Among 8 crystals of space group Cmmm, which one has a mean nearest-neighbour distance of 2.7385 Å, within 0.0300 Å? We calculate the mean nearest-neighbour distance one candidate at a time with SevenNet-l3i5 in SevenNet 0.13.0.

Here is the mean atomic mass for each candidate, known before we start:

```
candidate   mean atomic mass (u)
InCuF4                        42
Ge4TeSe3                      82
Ba3HfSn2O9                    65
AlCuF4                        28
Ti3SnO8                       33
BaSrHf2O6                     68
Sn3Se2S                       91
ZnCd3F8                       46
```

So, going by earlier results for crystals of space group Cmmm, a higher mean atomic mass mostly means a larger mean nearest-neighbour distance, and that is how the candidate is chosen.

Our first pick is Sn3Se2S. It comes out at 2.9610 Å.

We're above the target, so we pick Ge4TeSe3, whose mean atomic mass of 82 u is lower. That gives 2.8496 Å.

Drawing a straight line through the last two points, the target should sit near a mean atomic mass of 73 u. The closest remaining candidate is BaSrHf2O6, at 68 u, which gives 2.2365 Å.

Let me sum up where we are. The rule behind the search, together with the results in hand, narrows the mean atomic mass of the crystal we need to the range from 68 u to 82 u. None of the remaining untried candidates sits inside it, so the search stops here. The closest value we saw was 2.8496 Å, and it belongs to Ge4TeSe3.